The task is to find the strain along [1-100] under uniaxial stress at which Al2CS (R-3m) has a volume per atom of 12.552 Å³, to within 0.007 Å³. Calculations with SevenNet-l3i5, performed in SevenNet, provide the answer. Runs are available at -1, -0.5, 0, +0.5 and +1 % and at no other settings.

The run at 0 % serves as a starting point and gives 12.589 Å³.
Because the current value is too high and stretching a crystal usually gives it more volume, the setting is moved accordingly. The run at −0.5 % gives 12.553 Å³.
The result falls within the tolerance, and the search stops after two runs.